Screening crystals that contain lead by transverse speed of sound

There are 12 crystals that contain lead to choose from. We want one with a transverse speed of sound of 1.99 km/s, give or take 0.05 km/s. We calculate one candidate at a time with PBEsol in GPAW 26.7.0. For each candidate, the mean nearest-neighbour distance is already known from earlier calculations. The table shows these values.

```
candidate         structure  mean nearest-neighbour distance (Å)
SrPb2             CdI2 type                               3.1610
MgPbTeSe                R3m                               2.9070
InCuPb2              P4/mmm                               3.1839
Pb3SeS2               P-3m1                               2.9666
Ni3Pb2O2               R-3m                               2.1075
Zn3PbTe4              Pm-3m                               2.9420
SnPbSe2                R-3m                               2.9919
CsPbI3     cubic perovskite                               3.3769
ScNbPb2O6              Amm2                               2.0215
YVPb2O6                Amm2                               1.9752
SrHf2PbO6            P4/mmm                               2.2260
Sr3PbF8               Pm-3m                               2.5037
```

For crystals that contain lead, earlier results show that the mean nearest-neighbour distance and the transverse speed of sound mostly move in opposite ways. So a larger mean nearest-neighbour distance points to a lower transverse speed of sound. I chose candidates with this in mind.

Our first candidate is Sr3PbF8, with a calculated transverse speed of sound of 2.43 km/s. That value is too high. We move to a larger mean nearest-neighbour distance and take MgPbTeSe, whose mean nearest-neighbour distance is 2.9070 Å. The result is 1.97 km/s. This is within the tolerance of the target. So this is the crystal we were looking for.